Finding a target band gap among crystals that contain scandium

Calculations with PBEsol in VASP, done one candidate at a time, were used to find which of 9 crystals that contain scandium has a band gap of 0.7 eV, within 0.1 eV.

Known mean nearest-neighbour distances from earlier calculations, per candidate:

| candidate | mean nearest-neighbour distance (Å) |
|---|---|
| Sc2AlBN4 (R3m) | 2.05 |
| ScNb2AlO8 (C222) | 1.95 |
| ScGeSbTe4 (P2) | 2.86 |
| Sc5Al2N7 (I-4m2) | 2.02 |
| ScNbSi2Te8 (Cm) | 2.68 |
| LaScAlN3 (P3m1) | 2.25 |
| Y2Sc2AlInN6 (Cm) | 2.23 |
| ScGaN2 (Pmn2_1) | 1.98 |
| BaSc2ZrO6 (R32) | 2.06 |

Among crystals that contain scandium, a larger mean nearest-neighbour distance has mostly gone with a smaller band gap in earlier results, so the search uses that.

Starting with ScGeSbTe4, the band gap comes out as 0.0 eV. The result is too low. LaScAlN3, whose mean nearest-neighbour distance is 2.25 Å and so smaller, gives 0.0 eV. That is below target. Next is BaSc2ZrO6, with a smaller mean nearest-neighbour distance of 2.06 Å. Result: 3.0 eV. From a straight-line estimate the target should lie at a mean nearest-neighbour distance of about 2.21 Å. Next is Y2Sc2AlInN6 (2.23 Å), giving 0.7 eV. This crystal meets the target within the tolerance. Total: four runs.